## Locating a crystal with a specified band gap among crystals of three elements

Among 12 crystals of three elements, we look for one whose band gap lies within 0.2 eV of 4.8 eV. The calculations use VASP 6.6.1 at the HSE06 level, one candidate at a time. These calculations start from structures that had already been relaxed with PBEsol.

For all candidates, the mean atomic mass is available in advance:

```
candidate,structure,mean atomic mass (u)
LaYO3,P-3m1,55
TiSi2O6,C2,22
LaAlO3,cubic perovskite,43
ScIn3O6,Cm,49
Ga2PN,P-4m2,46
Al3InSb4,Amm2,85
NaCuO,P4/mmm,34
BaCuSb,P6_3/mmc,108
ScAl3O6,R3,22
Pt2IN,P-4m2,133
Hf4TeSe7,Cm,116
Ge3SnO8,C2/m,39
```

Earlier results for crystals of three elements show that those with a higher mean atomic mass mostly have a smaller band gap, and this guides the choice of the next candidate.

The calculation for Ga2PN, the first candidate, yields a band gap of 0.3 eV. Since the value is too low, TiSi2O6 is tried next because of its lower mean atomic mass of 22 u. Its result is 6.1 eV. As the value exceeds the target, a crystal with a higher mean atomic mass is chosen next. This is LaAlO3, at 43 u, and the result is 4.9 eV. That matches the target within the tolerance, and the search stops.